The question is which of 14 crystals that contain copper has a maximum zone-centre phonon frequency without LO shift of 774.49 cm⁻¹, within 20.00 cm⁻¹. It is answered by calculating the maximum zone-centre phonon frequency without LO shift of the candidates one by one, with PET-MAD-S 1.6 in UPET.

The table below gives the known mean atomic mass of all candidates.

| candidate | mean atomic mass (u) |
|---|---|
| InCuTe2 (C2/m) | 108 |
| Hf2Cu (I4/mmm) | 140 |
| GaCuO2 (P6_3/mmc) | 41 |
| CuSnBi2 (Pm) | 150 |
| Al2CuAg (Pmm2) | 56 |
| AlCuNF (P3m1) | 31 |
| Cu3BiP (P-6m2) | 86 |
| Al2CuAg (P-6m2) | 56 |
| LiCu3Sn2 (P-3m1) | 72 |
| Cu2Pt (P-3m1) | 107 |
| Cu2AgSn (P3m1) | 88 |
| Li2CuTeS3I (Cm) | 54 |
| Li4CuAsF3 (P6/mmm) | 25 |
| Cs2CuPdF6 (Fm-3m) | 55 |

For crystals that contain copper, the mean atomic mass and the maximum zone-centre phonon frequency without LO shift have mostly moved in opposite directions in earlier results: a higher mean atomic mass went with a lower maximum zone-centre phonon frequency without LO shift. The next candidate is chosen on this basis. First, Cu3BiP is calculated, and a value of 470.30 cm⁻¹ is found. The result lies below the target. For this reason AlCuNF is taken next, as its mean atomic mass is lower (31 u). A value of 780.29 cm⁻¹ is obtained. This result lies within the tolerance, and the search among the crystals is stopped here after two runs.